### Searching among crystals of four elements for a target longitudinal speed of sound

The search covers 11 crystals of four elements, looking for a longitudinal speed of sound of 4.03 km/s within 0.05 km/s. I calculated the longitudinal speed of sound for one candidate at a time, with GFN1-xTB in tblite 0.8.0.

Here is the mean nearest-neighbour distance of each candidate, taken from earlier calculations:

| candidate | mean nearest-neighbour distance (Å) |
|---|---|
| In6SbAsP4 (C222) | 2.61 |
| Al2GaAs2P (P1) | 2.40 |
| Al2Ga3InAs6 (C222) | 2.44 |
| Ga3InSbAs3 (Cm) | 2.49 |
| AlGa3SbP3 (Pmm2) | 2.44 |
| Ga4SbAs2P (I-42m) | 2.48 |
| Al2Ga6As7N (P3m1) | 2.37 |
| Al6SbAs4P (Cm) | 2.40 |
| AlGa7As6P2 (R3) | 2.42 |
| Si4Ge5Sn2C (Cm) | 2.33 |
| Si4GePbN8 (F-43m) | 1.94 |

Earlier results for crystals of four elements show that those with a larger mean nearest-neighbour distance mostly have a lower longitudinal speed of sound. That gives a sensible way to choose which candidate to try.

I started with Al2Ga6As7N, which gives 4.55 km/s.

This is more than the target, which points toward a larger mean nearest-neighbour distance. Al2Ga3InAs6, with 2.44 Å, gives 4.09 km/s.

That is too high, so the next candidate should have a larger mean nearest-neighbour distance: Ga3InSbAs3, with a mean nearest-neighbour distance of 2.49 Å. It gives 4.07 km/s.

This crystal is the answer, since its result is within the tolerance of the target.